Solving for the biaxial strain in the (110) plane at which LiAg (CsCl type) reaches a target volume per atom

The target is a volume per atom of 14.783 Å³ for LiAg (CsCl type), within 0.020 Å³. The setting to vary is the biaxial strain in the (110) plane. Each run uses PBEsol in VASP. Only the following settings can be computed: -1, 0, +1 and +2 %.

At +2 %, the first run yields 15.262 Å³. The value so far is too high. We know that stretching a crystal usually gives it more volume. The next setting is therefore +1 %. It gives 15.103 Å³. A straight line through the last two runs reaches the target at about -1.0 %. The nearest available setting is -1 %. It gives 14.793 Å³. That lies within the tolerance. The search took three runs.